Among 11 crystals that contain rubidium, one with a band gap of 4.0 eV within 0.1 eV is searched for. Each candidate is calculated in turn with LAK using VASP. The crystal structures were relaxed with PBEsol before these calculations. The candidates are listed with their known mean atomic mass.

| candidate | mean atomic mass (u) |
|---|---|
| Rb8GeSnS8 (F-43m) | 62.9 |
| RbLaO2 (R-3m) | 64.1 |
| RbHSO4 (P2_1/c) | 26.1 |
| CsRb3Se6 (Cm) | 86.3 |
| Rb2Ge2I3Br3 (Cm) | 93.7 |
| RbMg4ScAs4 (P2/m) | 52.7 |
| RbScO2 (R-3m) | 40.6 |
| RbHfAgTe3 (P2_1/m) | 125.8 |
| CsRbW4S12 (F-43m) | 74.4 |
| CsRbY2Cd2N4 (P222) | 67.7 |
| Rb3TaO8 (I-42m) | 47.1 |

In choosing among the candidates, use is made of the observation that, for crystals that contain rubidium, a higher mean atomic mass mostly goes with a smaller band gap.

1. A band gap of 1.2 eV is obtained for CsRb3Se6, the first candidate.
2. The result is too low. Rb3TaO8, whose mean atomic mass is lower at 47.1 u, follows and gives 4.0 eV.

With two runs made in total, this crystal is identified as the one sought.